### Minimum direct gap of AlBP2 (P-4m2) as a function of biaxial strain in the (110) plane

The question addressed here is which biaxial strain in the (110) plane gives AlBP2 (P-4m2) a minimum direct gap of 0.61 eV, with a tolerance of 0.01 eV. The answer is obtained from PBE calculations in VASP. Runs can be carried out at -2.25, -1.5, -0.75 and 0 % only.

An initial calculation at 0 % yields 0.77 eV.

At the extreme setting used first, the computed value is too high. The remaining settings lie on a single side, and −1.5 % is taken next. It gives 0.61 eV. As this lies within the tolerance, the search terminates here.